## Setting strain along [111] under uniaxial stress so that BP (zinc blende) has the wanted mean nearest-neighbour distance

Search over strain along [111] under uniaxial stress for BP (zinc blende): the mean nearest-neighbour distance should come to 1.94 Å within 0.01 Å. Calculations: PBEsol, Quantum ESPRESSO. Only the settings -4.5, -3, -1.5 and 0 % are open for runs.

At -4.5 % the calculation gives 1.90 Å. The last result is too low, and stretching a crystal usually moves its atoms apart. The next run therefore uses -1.5 % and gives 1.94 Å. This is within the tolerance, so the search ends.